Let us ask at what thickness of a film with (001) faces the mean nearest-neighbour distance of CaO (rock salt) equals 2.3804 Å, allowing a tolerance of 0.0040 Å. The answer comes from calculations with MACE-MPA-0, made in MACE. We are restricted to the settings 4.8, 9.7, 14.5 and 19.4 Å, since these are the only ones for which calculations can be run.

At 4.8 Å, the starting point, the result is 2.3044 Å.

The first run used a setting at one end of the available range, and its value came out too low. Only the settings on one side of it therefore remain, and the next is 9.7 Å, which gives 2.3616 Å.

We moved the right way, though not far enough, and so continue to 14.5 Å, which yields 2.3804 Å.

With this result inside the tolerance, the search is complete. It took three runs.

The following table summarizes the runs just described, listed in the order in which they were made.

| thickness (Å) | mean nearest-neighbour distance (Å) |
|---|---|
| 4.8 | 2.3044 |
| 9.7 | 2.3616 |
| 14.5 | 2.3804 |